Matching a required mean nearest-neighbour distance within a set of crystals of four elements

Among 9 crystals of four elements, the search looks for one with a mean nearest-neighbour distance of 2.0084 Å, within 0.0200 Å. Each candidate is calculated separately with MACE-MPA-0 in MACE 0.3.16.

Each candidate's mean atomic mass is available in advance and appears in the table below.

```
candidate   structure  mean atomic mass (u)
Ta2Cr3CN4        P3m1                 58.59
Sr3CdPtO6        R-3c                 60.58
Sc2TaNbO8        C222                 40.98
BaNbIr6Si4     P6/mmm                124.66
KAlRu2O6         Imm2                 36.42
Mg3ZnCd2O6         P1                 38.26
Sc2TiN2O2       P-6m2                 28.26
ZnPbTeS           R3m                108.06
MgHg3S3O         P3m1                 92.28
```

The choice of candidate follows a trend from earlier results for crystals of four elements: where the mean atomic mass is higher, the mean nearest-neighbour distance is mostly larger as well.

First calculated is Ta2Cr3CN4. Its mean nearest-neighbour distance comes out as 2.0962 Å. The result is too high, so the next candidate has a lower mean atomic mass: Mg3ZnCd2O6, with 38.26 u. It gives 2.0217 Å. The value meets the target 2.0084 Å within the tolerance, so this crystal is the result of the search.